## Strain normal to the plane of ZrSi (Pnma) as a function of biaxial strain in the (010) plane

The question is which biaxial strain in the (010) plane brings the strain normal to the plane of ZrSi (Pnma) to 1.107 %, within 0.100 %. It is answered by PET-OMAD-S calculations carried out with UPET 0.3.1. Runs are available at -1.5, -0.75, +0.75 and +1.5 % and at no intermediate or further settings.

At +1.5 %, the first calculation gives −1.102 %. Because a crystal that is stretched in a plane usually gets thinner across it, a value that is too low indicates which side to search. The next setting was −0.75 %, and the result was 0.531 %. From the last two runs, a linear estimate gives roughly −1.54 %. The next run is therefore at −1.5 %, the nearest possible setting, and gives 1.089 %. This meets the target within the tolerance. The search stops here, with three runs made in total.